The task is to find, among 15 crystals of space group P-3m1, a crystal whose maximum atomic spin moment lies within 0.030 μB of 0.839 μB. Candidates are calculated one after the other with PBE+D3(BJ) in GPAW 26.7.0. The following table lists the volume per atom of each candidate, taken from earlier calculations.

```
candidate  volume per atom (Å³)
VPtSe4                    20.02
VReS4                     16.45
VSn2Se6                   23.33
NbReS4                    17.90
Hf2VSnSe8                 23.29
ReMoTe4                   24.04
Zr2VSnSe8                 23.19
ZrVO4                     12.65
VWS4                      16.96
VMoS4                     16.90
VSnSe4                    22.34
ZrVSe2S2                  19.99
VSn3Se4S4                 22.41
Hf3VSe4S4                 21.69
VSeS                      18.01
```

In earlier results for crystals of space group P-3m1, a larger maximum atomic spin moment is mostly found together with a larger volume per atom. This helps in picking the next candidate.

The first result is that of VSn3Se4S4: 1.286 μB. The result is too high. Turning to a smaller volume per atom, the next candidate is VSeS (18.01 Å³), which gives 0.774 μB. With the value too low, a candidate with a larger volume per atom follows. ZrVSe2S2, whose volume per atom is 19.99 Å³, gives 1.159 μB. For reference, the volume per atom sought lies in the interval from 18.01 Å³ to 19.99 Å³, as follows from the results so far and the rule used to choose candidates. The untried candidates all lie outside this interval. The search therefore closes without a match, and the closest computed value is 0.774 μB, for VSeS.